**Finding the biaxial strain in the (010) plane that gives Ba2TaBiO6 (C2/m) the wanted strain normal to the plane**

Target: a strain normal to the plane of −1.963 % for Ba2TaBiO6 (C2/m), within 0.200 %, to be reached by adjusting the biaxial strain in the (010) plane. Runs use MACE-MPA-0 in MACE. The settings open to us are limited to -3, -1.5, +1.5 and +3 %.

A first calculation at +1.5 % yields −1.305 %.

A crystal that is stretched in a plane usually gets thinner across it. With the current value too high, that points to +3 %, which gives −2.498 %. Search ends without a match. −1.963 % lies between the results of the neighbours +1.5 % and +3 %, yet both miss the tolerance. +3 % comes closest at −2.498 %, and linear interpolation puts the target near +2.3 %.